The question addressed was at which biaxial strain in the (001) plane the volume per atom of TbYNi4 (F-43m) attains 14.83 Å³, within 0.03 Å³. It was answered by PBEsol calculations performed with VASP. Calculations can be performed only at the following settings: -2, 0, +1 and +2 %.

The starting point was 0 %, for which 14.60 Å³ was found. A value that is too low has been obtained up to this point. Since stretching a crystal usually gives it more volume, the setting +2 % is selected next, and the result is 14.85 Å³. The tolerance is met, and the search is concluded with two runs in total. By interpolation between the runs, exactly 14.83 Å³ would be reached at about +1.84 %.